# Screening sulfur vacancies for a target defect formation energy

The question is which of 10 sulfur vacancies reaches a defect formation energy of 1.754 eV, with a tolerance of 0.070 eV. Candidates are calculated individually with PBE+D3(BJ) in VASP 6.6.1.

The following values of the maximum shift of a host atom come from earlier calculations on the candidates.

| candidate | crystal structure | defect | max. shift of a host atom (Å) |
|---|---|---|---|
| Mo2SeS3 | Pmn2_1 | S vacancy (site 1 of 3), cell of 23 atoms | 0.1 |
| BiSBr | Pnma | S vacancy, cell of 23 atoms | 0.5 |
| Mo2TeSeS2 | P3m1 | S vacancy (site 2 of 2), cell of 23 atoms | 0.1 |
| Nb2SeS3 | P-6m2 | S vacancy (site 2 of 3), cell of 35 atoms | 0.6 |
| LiScS2 | P3m1 | S vacancy (site 1 of 6), cell of 35 atoms | 0.9 |
| Sb4Te3S3 | R3m | S vacancy (site 2 of 3), cell of 29 atoms | 0.2 |
| WMoS4 | R3m | S vacancy (site 3 of 4), cell of 23 atoms | 0.1 |
| W2TeS3 | P3m1 | S vacancy (site 2 of 3), cell of 23 atoms | 0.1 |
| Nb2W2Se5S3 | P3m1 | S vacancy (site 3 of 3), cell of 35 atoms | 0.1 |
| Sn2TeS3 | P3m1 | S vacancy (site 1 of 3), cell of 23 atoms | 0.6 |

The candidates are sulfur vacancies. For such sulfur vacancies, earlier results link a larger maximum shift of a host atom with a lower defect formation energy in most cases. The choice relies on this link.

The first candidate is the S vacancy in Sb4Te3S3, with a defect formation energy of 2.034 eV. Above target. Next is the S vacancy in BiSBr, chosen for its larger maximum shift of a host atom (0.5 Å), with the result 1.743 eV. The result matches the target of 1.754 eV within the tolerance, so this crystal is the one sought.